Calculations with PBE in SIESTA 5.4.2 were used to find the biaxial strain in the (001) plane at which the minimum direct gap of TaPb2BiO6 (Amm2) is 1.86 eV, within 0.01 eV. All calculations use structures relaxed previously with PBEsol. The setting can only take the values -2.25, -1.5, -0.75 and 0 %.

Starting at -2.25 % gives 1.72 eV. Result of the first run is too low, and it was taken at the outermost setting. The search therefore continues on the only side left, with -0.75 %, giving 1.86 eV. That is within the tolerance of the target, so the search stops here after two runs.